## Identifying a crystal with a prescribed band gap among crystals that contain cadmium

The question considered here is which of 14 crystals that contain cadmium reaches a band gap of 1.4 eV to within 0.1 eV. Calculations in Quantum ESPRESSO 7.5 with PBE+D3(BJ) address it, candidate by candidate. The calculations were performed on crystal structures that had first been relaxed with PBE.

The mean atomic mass of each candidate is already known and is listed in the following table.

```
candidate              mean atomic mass (u)
Mg2CdO3 (Cm)                          34.84
ZnCdSeS (P3m1)                        72.21
CdHgSeS (P3m1)                       106.01
ZnCdTe2 (R3m)                        108.25
Mg3CdTe4 (P-43m)                      86.97
CdAuSb (half-Heusler)                143.71
Zn2CdO3 (Cm)                          48.53
La2CdSi (Amm2)                       104.58
CdHg3SeS3 (Amm2)                     111.17
AlInCdO4 (R3m)                        45.46
Zn2CdSe3 (P3m1)                       80.01
Zn3CdSeS3 (Amm2)                      60.46
Cd5Te2SeS2 (I-4m2)                    96.03
Cd3HgS4 (Pm)                          83.26
```

In selecting candidates, use is made of the observation, based on earlier results for crystals that contain cadmium, that a higher mean atomic mass is mostly associated with a smaller band gap.

For Cd5Te2SeS2, the first crystal considered, the band gap comes out as 0.4 eV. The result is below the target, which points to a crystal with a lower mean atomic mass. For AlInCdO4, with a mean atomic mass of 45.46 u, the value obtained is 0.9 eV. To raise the result, a candidate with a lower mean atomic mass is selected, namely Mg2CdO3 (34.84 u). It yields 1.4 eV. As this value is within the tolerance of the target, the search is concluded, and this crystal is the one sought.